The aim was to find the biaxial strain in the (0001) plane for which the density of MoP (WC type) equals 7.313 g/cm³ within 0.020 g/cm³. All runs used SevenNet-l3i5 in SevenNet 0.13.0. Calculations are available only at the following settings: -2.4, -1.2, 0, +1.2 and +2.4 %.

The first setting, -2.4 %, gives a value of 7.416 g/cm³. It is known that stretching a crystal usually lowers its density. As the value so far was too high, the search moved to 0 %, where the result was 7.219 g/cm³. Drawing a straight line through the two most recent runs gives an estimate of about -1.1 %. The nearest setting available is -1.2 %, which yields 7.318 g/cm³. The tolerance is thus satisfied, and the search terminates after three runs.